For GeBiSbS4 (I-4m2), we look for the pressure giving a mean nearest-neighbour distance of 2.64 Å, accepting results within 0.01 Å. The calculations use MACE-MPA-0 in MACE. No intermediate settings are available, as runs are limited to 0, 2, 4, 6 and 8 GPa.

Starting at 0 GPa gives a value of 2.75 Å.

Because pressure usually brings the atoms closer together and the current value is too high, the workflow selects 4 GPa as the next setting. It returns 2.68 Å.

The last two runs, joined by a straight line, point to about 6.3 GPa. Running at the nearest available setting, 6 GPa, gives 2.66 Å.

Drawing a straight line through the two most recent points suggests about 8.0 GPa. The closest setting that can be used is 8 GPa, yielding 2.64 Å.

This meets the target of 2.64 Å within the tolerance, which concludes the search.